# Biaxial strain in the (0001) plane as a control on the density of WSe2 (P6_3/mmc)

My aim in this section is to find the biaxial strain in the (0001) plane at which WSe2 (P6_3/mmc) attains a density of 9.35 g/cm³, to within 0.04 g/cm³. The calculations were done with PBE+D3(BJ), using VASP 6.6.1. Calculations are available only at the following settings: -2.4, -1.2, 0, +1.2 and +2.4 %.

The first run, at 0 %, gives 9.52 g/cm³. The search has so far produced a value that is too high. As stretching a crystal usually lowers its density, the setting to try next is +1.2 %. Its result is 9.34 g/cm³. This meets the target of 9.35 g/cm³ within the tolerance, which concludes the search. Interpolation between the calculated points places exactly 9.35 g/cm³ at approximately +1.13 %.